Among 12 crystals of space group Cm, one is sought whose bulk modulus equals 67.2 GPa, to within 6.0 GPa. Candidates are calculated one after another with PET-OMat-S+D3(BJ), using UPET.

The table below lists the mean nearest-neighbour distance of every candidate, taken from earlier calculations.

```
candidate     mean nearest-neighbour distance (Å)
Bi4TeSe5                                    2.921
Mg5PbTe2Se4                                 2.622
InBi2SbS6                                   2.578
AlGaIn4As3P3                                2.475
Sc2Al2GaInN6                                1.960
ZnCd5SeS5                                   2.481
Ga5InSe4S2                                  2.426
Mo4TeSe7                                    2.541
YSc2GaN4                                    2.171
Sc5AlGaN7                                   2.157
Ga3In3Te2Se4                                2.562
Al3In3As2P4                                 2.420
```

The choice of candidates rests on earlier findings for crystals of space group Cm, according to which their mean nearest-neighbour distances and bulk moduli mostly vary in opposite directions. The first candidate is Mg5PbTe2Se4, and its bulk modulus comes out at 35.0 GPa. The value lies below the target. The next candidate is therefore ZnCd5SeS5, with a smaller mean nearest-neighbour distance of 2.481 Å, and its calculation yields 58.7 GPa. According to a straight line through the two most recent results, the target corresponds to a mean nearest-neighbour distance of about 2.430 Å. The candidate closest to this value is Ga5InSe4S2, with 2.426 Å, and it produces 30.8 GPa. The calculation for Ga5InSe4S2 departs from the target rather than approaching it. This indicates that other factors besides the mean nearest-neighbour distance play a part. The search goes on. Since the value falls short of the target, the search turns to a crystal with a smaller mean nearest-neighbour distance, namely YSc2GaN4 (2.171 Å). The result is 176.0 GPa. A linear estimate based on the last two calculations gives a mean nearest-neighbour distance of approximately 2.362 Å. The search continues with Al3In3As2P4, whose mean nearest-neighbour distance of 2.420 Å is the nearest available, and obtains 71.1 GPa. The value lies within the tolerance of the target, and the crystal sought has been identified after five runs.